Finding the biaxial strain in the (0001) plane that gives Al2O3 (R-3c) a chosen maximum zone-centre phonon frequency without LO shift

The goal is to find the biaxial strain in the (0001) plane that gives Al2O3 (R-3c) a maximum zone-centre phonon frequency without LO shift of 767 cm⁻¹, within 4 cm⁻¹. Calculations with PBE in VASP 6.6.1 are used for this. We were limited to runs at -3.6, -2.4, -1.2 and 0 %.

I started at 0 %. This gives 720 cm⁻¹.

The first result, taken at the outermost setting, was under the target. The search can only move one way from there, so -1.2 % followed, giving 737 cm⁻¹.

The last two runs define a straight line. This line reaches the target at roughly -3.3 %. The run at the nearest setting, -3.6 %, gives 775 cm⁻¹.

The target is bracketed by the runs at -3.6 % and -1.2 %. A run in between, at -2.4 %, gives 755 cm⁻¹.

The settings -3.6 % and -2.4 % are neighbours. The target of 767 cm⁻¹ lies between their results. Neither result is within the tolerance. The closest one is -3.6 %, with 775 cm⁻¹. A straight line between the two results reaches the target at about -3.1 %.